For ZnTe (zinc blende), the volume per atom is to be brought to 23.738 Å³ within 0.300 Å³ by choosing the share of Te replaced by Se. Runs use PBEsol in the unnamed plane-wave code. The choice is restricted to 0, 25, 50, 75 and 100 %.

At 25 %, the first calculation gives 26.471 Å³. Too high. The direction is not yet known, so a second run is made at 0 %. It gives 27.899 Å³. A straight line through the last two runs reaches the target at about 73 %. The nearest available setting, 75 %, gives 23.700 Å³. That meets the target of 23.738 Å³ within the tolerance, so no further runs are needed.